Goal: a shear modulus of 29.75 GPa, to within 3.00 GPa. The candidates are 13 crystals of three elements. PET-OMAD-S calculations in UPET 0.3.1 are run for one at a time.

We start from earlier calculations. They give the following volume per atom for the candidates.

| candidate | structure | volume per atom (Å³) |
|---|---|---|
| Cd7Se2S5 | I-4m2 | 25.669 |
| TaCuRu2 | Heusler | 13.942 |
| TaNb2P3 | P-3m1 | 15.904 |
| YIn3N4 | Pm-3m | 13.116 |
| In2PBr | Pmn2_1 | 26.403 |
| Li8Te3S | Pm-3m | 20.380 |
| GaIn2P3 | I-4m2 | 23.569 |
| Sr6GaAs5 | P6_3/mcm | 33.274 |
| HfSiC2 | Cm | 12.713 |
| NbReP2 | Pmm2 | 14.495 |
| IrWO4 | Cmmm | 10.963 |
| CsLi3F4 | Pm-3m | 16.317 |
| Mg4AgAu3 | Im-3m | 17.306 |

For crystals of three elements, earlier results help. When the volume per atom is larger, the shear modulus is mostly lower. The choice follows this trend.

The search begins with Li8Te3S. It gives 19.23 GPa. Too low. We move to a smaller volume per atom and pick Mg4AgAu3 (17.306 Å³). The result is 31.36 GPa. That is close enough to 29.75 GPa. The search ends after two runs.